# Ta3AlCo8 (R3m): pressure required for a given lattice parameter c

Task: find the pressure that brings the lattice parameter c of Ta3AlCo8 (R3m) to 22.77 Å (tolerance 0.03 Å). Method: PET-OMat-S, program: UPET 0.3.1. The calculations are restricted to the settings 0, 5, 10 and 15 GPa.

At 0 GPa, the first run yields 23.17 Å. The current result is too high. It is known that pressure usually shortens the lattice parameters. The search therefore moves to 10 GPa, which yields 22.83 Å.

The last step went the right way but not far enough, so the next run is at 15 GPa, further on. It gives 22.69 Å. Between 10 GPa and 15 GPa there is no further setting, and the target 22.77 Å falls between their results. Neither is within the tolerance. The best available setting is 10 GPa, which gives 22.83 Å. Interpolating linearly gives an estimate of about 12.1 GPa.